This entry records the search for a crystal, among 11 crystals that contain nitrogen, with a minimum direct gap of 9.0 eV, within 0.1 eV. The minimum direct gap is calculated with rSCAN in GPAW, one candidate at a time. The structural parameters on which these values rest were obtained in an earlier relaxation with PBE.

The following table lists the candidates together with their mean atomic mass, which is already known.

| candidate | mean atomic mass (u) |
|---|---|
| ScN (P6_3/mmc) | 29 |
| ScGaIn2N4 (P3m1) | 50 |
| Al2GaBN4 (Pm) | 24 |
| Al2InBN4 (Pm) | 29 |
| B2PN (P3m1) | 17 |
| Al3InN4 (Pm) | 31 |
| GaN (wurtzite) | 42 |
| Sc2InN3 (P-3m1) | 41 |
| BN (wurtzite) | 12 |
| AlN (wurtzite) | 20 |
| GaInN2 (R-3m) | 53 |

The search is guided by earlier results for crystals that contain nitrogen: in these, a higher mean atomic mass is mostly accompanied by a smaller minimum direct gap.

The first candidate is Al2InBN4, whose minimum direct gap comes out as 2.4 eV. Too low. The search turns to BN, whose mean atomic mass of 12 u is lower, and finds 8.9 eV. This crystal therefore meets the target of 9.0 eV within the tolerance and is the one sought.